The question is which of 10 films that contain chlorine reaches an electron affinity of 4.8 eV, to within 0.1 eV. Each candidate is calculated in turn using LDA in GPAW. The calculations used crystal structures that had been relaxed beforehand with PBE. Earlier calculations provide the band gap of each candidate, as listed below.

```
candidate       crystal structure    film  band gap (eV)
CuCl(11-20)              wurtzite   7.7 Å           1.37
Rb5H4Cl(001)               I4/mmm  12.4 Å           2.54
BaClF(100)                 P4/nmm   6.6 Å           4.72
Cd2AsCl(11-20)               P3m1   9.0 Å           0.65
Rb2TiCl6(111)               Fm-3m  11.8 Å           2.13
KNaCl2(11-20)                R-3m   8.5 Å           4.17
RbLaCl4(11-20)               R-3m  10.2 Å           3.84
BiSeCl(010)                  Pnma   6.2 Å           1.42
BaCl2(111)               fluorite  12.8 Å           4.97
InAuAsCl(100)              Pmn2_1   8.1 Å           0.54
```

The choice was guided by earlier results for films that contain chlorine, among which those with a larger band gap mostly have a smaller electron affinity. Starting with CuCl(11-20), the calculated electron affinity is 4.0 eV. Since the value is too low, the next candidate is InAuAsCl(100), with a smaller band gap of 0.54 eV. Its result is 5.2 eV. A straight line through the last two results suggests a band gap near 0.82 eV. Of those remaining, Cd2AsCl(11-20) (0.65 eV) is closest, and it gives 4.8 eV. This crystal is therefore the one the search was looking for.